This entry records the search for a crystal, among 12 crystals that contain gallium, with an effective electron mass of 0.044 mₑ, within 0.010 mₑ. The effective electron mass is calculated with r2SCAN in VASP, one candidate at a time. Relaxation of the crystal structures had been carried out beforehand with PBEsol. The table below shows the minimum direct gap of each candidate, as obtained in earlier calculations.

| candidate | structure | minimum direct gap (eV) |
|---|---|---|
| Ga5SbAs4 | I-4m2 | 0.58 |
| RbGaO2 | Fd-3m | 3.32 |
| Ga2CS | R3m | 1.49 |
| Al4GaP5 | R3m | 2.61 |
| InGaZnO4 | R3m | 1.72 |
| Y2GaBN4 | Pm | 2.27 |
| YScGaN3 | Cm | 2.17 |
| YGaN2 | P-4m2 | 2.21 |
| ScZnGaO4 | R3m | 2.91 |
| Ga3AlAs4 | R3m | 1.16 |
| ScGa2N3 | Cm | 2.63 |
| AlGa2InSb4 | Cm | 0.41 |

The search is guided by earlier results for crystals that contain gallium: in these, a larger minimum direct gap is mostly accompanied by a larger effective electron mass. The first candidate is ScGa2N3, whose effective electron mass comes out as 0.230 mₑ. Too high, so InGaZnO4 is tried next, with a smaller minimum direct gap of 1.72 eV. Its result is 0.221 mₑ. That is too high, so the next candidate has a smaller minimum direct gap: Ga3AlAs4, at 1.16 eV. It gives 0.070 mₑ. With the value too high, Ga5SbAs4 is chosen next for its smaller minimum direct gap of 0.58 eV. The calculation returns 0.041 mₑ. This crystal therefore meets the target of 0.044 mₑ within the tolerance and is the one sought.